Problem: find the uniaxial strain along x for which the calculated pressure of Hf (hcp) lies within 0.1 GPa of −1.6 GPa. Method: r2SCAN, in the unnamed plane-wave code. Only the following settings are available for runs: +1, +1.5, +2, +2.5 and +3 %.

Starting at +2.5 %, we find −2.6 GPa. The value so far is too low. Since stretching a crystal lowers the pressure in it, the next setting should be +2 %. The run at +2 % gives −2.1 GPa.

A straight line through the last two runs reaches the target at about +1.50 %. The nearest available setting is +1.5 %, which gives −1.6 GPa. That is within the tolerance, and the search is complete.